Among 11 crystals of space group C2/m that contain oxygen, the one with an effective hole mass of 1.73 mₑ, within 0.20 mₑ, was sought. The effective hole mass was calculated for one candidate at a time with PBE in GPAW. Earlier calculations have provided the minimum direct gap for each candidate. These values are given below.

```
candidate  minimum direct gap (eV)
Al4SiO8                      4.564
Bi4PClO4                     0.452
HgSiO3                       0.551
Pb6Se5O                      0.347
Y2Si2O7                      4.899
Ti3Bi4O12                    2.458
Pb6Te5O                      0.643
Cs2CuAgO2                    1.297
HfGe3O8                      1.603
Sc2Si2O7                     4.488
Al4GeO8                      3.762
```

For crystals of space group C2/m that contain oxygen, earlier results indicate that the effective hole mass is mostly larger where the minimum direct gap is larger. This was taken into account when the candidates were chosen.

The first candidate is Y2Si2O7, whose effective hole mass was calculated as 2.68 mₑ. This result is too high, so a candidate with a smaller minimum direct gap was taken next: Al4GeO8, with a minimum direct gap of 3.762 eV. It gave 4.19 mₑ. The calculation for Al4GeO8 contradicted the rule of thumb by moving away from the target. Other factors besides the minimum direct gap are therefore involved, and the search was continued. A crystal with a smaller minimum direct gap was needed after this high value, and Pb6Te5O, at 0.643 eV, was calculated, giving 0.19 mₑ. A straight line through the last two results indicates a minimum direct gap near 1.844 eV. Among those left, HfGe3O8 (1.603 eV) is nearest and gave 1.60 mₑ. The result matches the target of 1.73 mₑ, and the search among the crystals was ended.